We seek the biaxial strain in the (001) plane at which Hf5NbN6 (C2/m) has a strain normal to the plane of −1.34 %. A deviation of 0.10 % is accepted. The strain normal to the plane is calculated with PET-OMat-S, using UPET. The choice of setting is limited. A run can be made at -1.5, -0.75, +0.75 and +1.5 % only.

A first calculation at −0.75 % yields 0.70 %.

The current value is too high. We recall that a crystal that is stretched in a plane usually gets thinner across it. This points to +1.5 % as the next setting, and the calculation gives −1.31 %.

The target of −1.34 % is thus met. The search required two runs.